**Finding the biaxial strain in the (001) plane that gives Al2O3 (Pna2_1) a set in-plane stress**

LAMMPS 22 Jul 2025 calculations with rigid-ion Morse guide the search. The target is an in-plane stress of 8.878 GPa for Al2O3 (Pna2_1), within 0.900 GPa. We vary the biaxial strain in the (001) plane. Our data set gives results at -2, -1, +1 and +2 % only.

We begin with -1 %. This gives -4.769 GPa. Physics points the way here: more stretching needs more tensile stress. With the value too low, we pick +1 %. The result is 4.450 GPa.

We draw a straight line through the last two results. It hits the target near +2.0 %. We run at +2 %, the closest setting, and get 8.657 GPa. The search ends here. +2 % gives 8.657 GPa, which meets the target of 8.878 GPa.